The volume per atom as a search criterion across crystals that contain oxygen

We search 13 crystals that contain oxygen for a volume per atom of 9.4 Å³. The tolerance is 0.3 Å³. Candidates are calculated one after the other with MACE-MPA-0 in MACE. We already know the mean atomic mass of all candidates. The table shows it.

```
candidate          mean atomic mass (u)
Sr2SnPbO6 (C2/m)                     60
CrGaO3 (R3c)                         34
SrNd4PbO8 (Amm2)                     71
LaAl2BiO6 (I-42m)                    50
MgAl2O4 (Pnma)                       20
SmTiSO2 (P4/mmm)                     52
GeSnO4 (C2)                          43
MnMoO4 (P2/c)                        36
SrSc2SnO6 (R32)                      39
Mg4ZnO5 (R-3m)                       24
BaCaTi2O6 (Cmcm)                     37
BaPbO3 (I4/mcm)                      79
TiSiO4 (Pmmm)                        23
```

For crystals that contain oxygen, mean atomic mass and volume per atom mostly rise together in earlier results. A higher mean atomic mass therefore suggests a larger volume per atom. The first candidate is SrNd4PbO8. Its volume per atom comes out at 17.2 Å³. This is too high, so a crystal with a lower mean atomic mass is next: Mg4ZnO5, with 24 u. It gives 9.8 Å³. Linear estimate: a mean atomic mass of about 21 u. Nearest remaining candidate: MgAl2O4, at 20 u. Result: 9.3 Å³. MgAl2O4 yields 9.3 Å³, which meets the target. The search ends here.